Determination of the thickness of a film with (100) faces at which VO2 (P4_2/mnm) attains a specified work function

For VO2 (P4_2/mnm), runs with PBEsol in SIESTA were used to locate the thickness of a film with (100) faces that gives a work function of 5.67 eV ± 0.02 eV. Structural relaxation was carried out separately, with PBE, before the properties were computed. The search is restricted to the computed settings, namely 4.6, 6.9, 9.2 and 11.5 Å.

Starting at 4.6 Å, the value obtained is 5.38 eV.

A value that is too low at the outermost setting leaves only one direction open. This was the outcome of the first run, and the search continued with 9.2 Å, which gave 5.70 eV.

With the target enclosed by the runs at 4.6 Å and 9.2 Å, the next calculation is at 6.9 Å, which gives 5.66 eV.

The search therefore ends, having required three runs in total.